We sought, among 13 crystals that contain hafnium, one with a formation energy of -0.9088 eV/atom, within 0.1000 eV/atom. The formation energy was calculated for one candidate at a time, using LDA in SIESTA 5.4.2.

As a starting point, the following table gives the mean nearest-neighbour distance of each candidate from earlier calculations.

```
candidate            mean nearest-neighbour distance (Å)
Hf4ZnSn (C2/m)                                     2.876
HfCdO3 (R3c)                                       2.063
ZrHfSi2O8 (I-4)                                    1.728
HfO2 (fluorite)                                    2.161
HfSi3C4 (P3m1)                                     1.915
HfSiSe (P4/nmm)                                    2.647
Hf4CoIr3Sb4 (P-43m)                                2.626
HfMo2N3 (P-3m1)                                    2.176
HfTiTe2Se2 (P2/m)                                  2.638
HfNbCN (R3m)                                       2.220
HfZn4SiO8 (I-4)                                    1.819
HfMoN (P3m1)                                       2.133
Hf3TiSe8 (Cmmm)                                    2.689
```

Among crystals that contain hafnium, a larger mean nearest-neighbour distance has mostly gone with a higher formation energy in earlier results. The search was guided by this relation. The first candidate, HfTiTe2Se2, gives a formation energy of -1.0283 eV/atom. Being too low, the value calls for a larger mean nearest-neighbour distance. For Hf3TiSe8, with 2.689 Å, the result is -0.9397 eV/atom. Since its value matches the target of -0.9088 eV/atom within the tolerance, this crystal is the one that was looked for.